# Target effective electron mass search in crystals of four elements

Using GPAW 26.7.0 with PBE, candidates from 12 crystals of four elements are calculated one by one until one has an effective electron mass of 0.610 mₑ within 0.020 mₑ.

From earlier calculations, each candidate has a known band gap:

```
candidate             band gap (eV)
Mg2ZnAsP (P3m1)                 0.7
BeCd2Te2Se (P3m1)               0.6
Al3Ga2Sb2As3 (Cm)               0.3
YSc4Al2N7 (C2/m)                0.4
Cs2GeSnI6 (P4/m)                0.5
HfSi2Ge3N8 (Pm)                 2.3
ZnBeTeSe (P3m1)                 1.2
NaLaTeSe (R3m)                  1.7
Zn2AlCuSe4 (I-42m)              0.8
Hf2SiSnO8 (P2)                  3.6
GaCuAsF (I2_12_12_1)            0.4
MgZn3Ge4O12 (C2)                2.4
```

Among crystals of four elements, earlier results show that a larger band gap mostly goes with a larger effective electron mass, and the choice follows this.

A first calculation, for BeCd2Te2Se, returns 0.092 mₑ. Since the result falls short of the target, NaLaTeSe follows, with a larger band gap of 1.7 eV, and yields 0.598 mₑ. With a result matching 0.610 mₑ, this crystal is the one looked for. It took two runs.